Which of 10 crystals of space group C2/m had a band gap of 3.170 eV, within 0.200 eV? The band gap was calculated for one candidate at a time with GLLB-SC in GPAW. The calculations started from structures that had already been relaxed with r2SCAN. Each candidate's mean atomic mass was already available and is listed below.

\begin{tabular}{lr}
\hline
candidate & mean atomic mass (u) \\
\hline
SiGe3O8 & 31.2 \\
Ca2HgC3N6 & 33.4 \\
ScInCu2O4 & 43.9 \\
C & 12.0 \\
ZrHfSn2S8 & 63.6 \\
ZnH8Br2N4 & 19.3 \\
Ba4NbInO8 & 63.2 \\
SiGe3 & 61.5 \\
Ge4Te2SeS & 82.1 \\
Mg3Zn2Pb3S8 & 67.6 \\
\hline
\end{tabular}

Among crystals of space group C2/m, a higher mean atomic mass had mostly gone together with a smaller band gap in earlier results. The search made use of this.

First came ScInCu2O4, and its band gap turned out to be 2.694 eV.

That was too low, so the next candidate had a lower mean atomic mass: SiGe3O8, with 31.2 u. It gave 4.457 eV.

The last two points, on a straight line, placed the target at a mean atomic mass of about 40.5 u. Among those left, Ca2HgC3N6 with 33.4 u came closest. Its result was 2.848 eV.

Here the trail went cold. The wanted crystal, going by the results and the rule that had shaped the search, needed a mean atomic mass between 31.2 u and 33.4 u. Every candidate still waiting to be tried fell outside those bounds. Of all the crystals computed, Ca2HgC3N6's value of 2.848 eV had been the closest.